Finding a crystal with a wanted electron affinity among films with (11-20) faces

We search 15 films with (11-20) faces for an electron affinity of 1.896 eV, within 0.100 eV. Candidates are calculated one by one with HSE06 in VASP 6.6.1. PBE was used for the relaxation that preceded these calculations.

From earlier calculations, the candidates have these band gaps:

```
candidate         crystal structure   film  band gap (eV)
In3SbP2(11-20)                 P3m1  4.4 Å          2.196
In2AsP(11-20)                   R3m  6.4 Å          1.175
ZnCdSeS(11-20)                 P3m1  8.2 Å          2.781
SnPb2Se2S(11-20)               P3m1  8.6 Å          1.540
LaLuO3(11-20)                  P3m1  5.6 Å          3.535
GaInSb2(11-20)                 P3m1  9.1 Å          1.473
AlGa2SbP2(11-20)               P3m1  6.1 Å          0.881
B2PN(11-20)                    P3m1  7.2 Å          1.890
AlInCdO4(11-20)                 R3m  5.0 Å          2.192
ScAlN2(11-20)                  P3m1  6.7 Å          3.208
Ga3SbAs2(11-20)                P3m1  8.4 Å          1.489
AlB2AsP2(11-20)                P3m1  7.0 Å          1.508
Sn3Te2Se(11-20)               P-3m1  4.5 Å          1.472
BeSnAs2(11-20)                  R3m  4.0 Å          1.437
CdHgTeSe(11-20)                 R3m  6.8 Å          1.771
```

A guide for films with (11-20) faces: when the band gap is larger, the electron affinity is mostly smaller. Earlier results show this. We start with In2AsP(11-20), which gives 4.264 eV. This lies above the target. We move to a larger band gap and pick ZnCdSeS(11-20) (2.781 eV). It gives 3.712 eV. That is too high. So we take a crystal with a larger band gap: LaLuO3(11-20), at 3.535 eV. It gives 1.297 eV. With a straight line through the last two results, we expect the target near a band gap of 3.348 eV. We take ScAlN2(11-20) (3.208 eV) and get 1.841 eV. The target was 1.896 eV, and this crystal meets it. We stop after four runs.